## Finding the biaxial strain in the (11-20) plane that gives YGaN2 (P3m1) the wanted band gap

This entry tracks the search for the biaxial strain in the (11-20) plane that brings the band gap of YGaN2 (P3m1) to 0.83 eV, within 0.01 eV, using PBEsol calculations in Quantum ESPRESSO. We only have calculations at -2.25, -1.5, -0.75 and 0 %, so those are the settings to choose from.

Starting at -0.75 %, we get 0.90 eV. That is too high, and one run doesn't show which way to go, so a second run follows at 0 %. It gives 0.93 eV.

A straight line through the last two runs reaches the target at about -2.50 %. The nearest available setting is -2.25 %, which gives 0.81 eV. The results at -2.25 % and -0.75 % bracket the target, so -1.5 % is next. It gives 0.86 eV. Neither -2.25 % nor -1.5 % gives a result within the tolerance, although the target of 0.83 eV lies between them and no setting sits in between. The best available is -2.25 %, which gives 0.81 eV. Drawing a straight line between the two results, the target would be reached at roughly -1.95 %.